We determine, with PBEsol calculations in VASP 6.6.1, the share of Au replaced by Cu that brings the volume per atom of Au5Sn (R32) to 15.142 Å³ within 0.200 Å³. The available settings are limited to 0, 60, 80 and 100 %.

At 0 %, the first run yields 17.850 Å³. With the extreme setting already giving too high a value, only settings in one direction are left to test. Next is 80 %, with a result of 13.992 Å³. A straight line through the last two runs reaches the target at about 56 %. The nearest available setting is 60 %, which gives 15.029 Å³. The result lies within the tolerance, so the search stops here.